The aim is to determine at which share of Al replaced by In the mean nearest-neighbour distance of Al2HgTe4 (I-4) reaches 2.75 Å, within 0.01 Å. This is addressed with calculations at the PBEsol level in GPAW 26.7.0. Calculations are available only at 0, 25, 50, 75 and 100 %.

Starting at 50 %, the calculation gives 2.69 Å. This is below the target. As a single run does not show which direction to take, a second run is made at 25 %. It gives 2.67 Å.

As the last step increased the deviation from the target, the direction is reversed. The calculation at 100 % yields 2.80 Å. A straight line through the last two runs reaches the target at about 71 %. The nearest available setting lies at 75 %, where the result is 2.75 Å. The result meets the target of 2.75 Å within the tolerance, so the search stops after four runs.